Suppose we want the lattice parameter a of Ta (bcc) to be 3.3020 Å, give or take 0.0020 Å. What pressure is needed? Calculations with EAM, using LAMMPS, will tell us. You cannot pick any setting you like, though. A run can be carried out at 0, 1.5, 3 and 4.5 GPa only.

At 3 GPa, the first run comes out at 3.2819 Å. So far the value is too low. Since pressure usually shortens the lattice parameters, the next setting to try is 1.5 GPa, which gives 3.2928 Å. A straight line through the last two runs reaches the target at about 0.2 GPa. The nearest setting available is 0 GPa, which gives 3.3026 Å. This is within the tolerance, so the search ends here.